The search covers 11 tantalum-doped crystals, with the aim of finding a change in volume per atom of 1.177 % (tolerance 0.080 %). Candidates were calculated one after another with PBEsol in GPAW.

Values of the distance to the site's neighbours from earlier calculations are collected below for all candidates.

```
candidate  crystal structure                      defect  mean distance to neighbours (Å)
Ba2NbFeO6              Fm-3m  Ta-doped, cell of 40 atoms                           1.9965
Si2Ge3Sn                Imm2  Ta-doped, cell of 30 atoms                           2.5434
ZrTi3O8                 C222  Ta-doped, cell of 36 atoms                           1.9777
Zr3HfS8                   Pm  Ta-doped, cell of 24 atoms                           2.5255
TiNbAlC                P-3m1  Ta-doped, cell of 32 atoms                           2.1543
Ti3VSi8                 C222  Ta-doped, cell of 24 atoms                           2.6823
NbSiC2                P6_3mc  Ta-doped, cell of 32 atoms                           2.0675
TiNbCo6               P4/mmm  Ta-doped, cell of 32 atoms                           2.5344
Si2GeSnO8               Immm  Ta-doped, cell of 48 atoms                           1.9883
Au                       bcc  Ta-doped, cell of 32 atoms                           2.8039
ScFe2            cubic Laves  Ta-doped, cell of 24 atoms                           2.8495
```

Among tantalum-doped crystals, a larger distance to the site's neighbours has mostly gone with a smaller change in volume per atom in earlier results, and the selection was made accordingly.

The search starts with Ta-doped TiNbAlC, which gives −0.050 %.

Since the value falls short of the target, Ta-doped ZrTi3O8 was taken next because of its smaller distance to the site's neighbours of 1.9777 Å. The result is 1.203 %.

This crystal meets the criterion, and the search stops here.